Screening films with (100) faces by minimum direct gap

In this exercise, the minimum direct gap of 11 films with (100) faces is calculated one candidate at a time, using PBEsol in the unnamed code, until one comes within 0.090 eV of 2.497 eV. The following table gives the mean nearest-neighbour distance for each candidate, as found in earlier calculations.

| candidate | crystal structure | film | mean nearest-neighbour distance (Å) |
|---|---|---|---|
| TiGeO4(100) | Cmmm | 6.4 Å | 1.83 |
| Sr2ZrTiO6(100) | I4/m | 11.2 Å | 2.04 |
| V2O5(100) | Pmmn | 3.5 Å | 1.67 |
| KAg2AsO4(100) | I-42m | 14.7 Å | 1.97 |
| NbAlO4(100) | P2_1 | 9.7 Å | 1.86 |
| In2CuAsSe2(100) | I-4m2 | 8.4 Å | 2.49 |
| BaZn2P2(100) | I4/mmm | 7.9 Å | 2.52 |
| Sr2MgSb2(100) | Cmc2_1 | 9.5 Å | 2.97 |
| Al2CuAgTe4(100) | I-42m | 6.1 Å | 2.53 |
| Ga5AsP3N(100) | Imm2 | 7.5 Å | 2.22 |
| GaInS2(100) | Pmn2_1 | 5.7 Å | 2.30 |

Previous work on films with (100) faces shows that a larger mean nearest-neighbour distance mostly comes with a smaller minimum direct gap, which gives us a sensible order in which to try the candidates.

The first candidate is In2CuAsSe2(100), whose minimum direct gap comes out at 0.322 eV. Since the value is too low, we try TiGeO4(100), whose mean nearest-neighbour distance is smaller at 1.83 Å. The result is 2.626 eV. From a straight line through the two most recent results, we need a mean nearest-neighbour distance of about 1.87 Å. NbAlO4(100), with 1.86 Å, is the closest of the remaining candidates and gives 2.550 eV. That is within the tolerance, so the search ends here after three runs.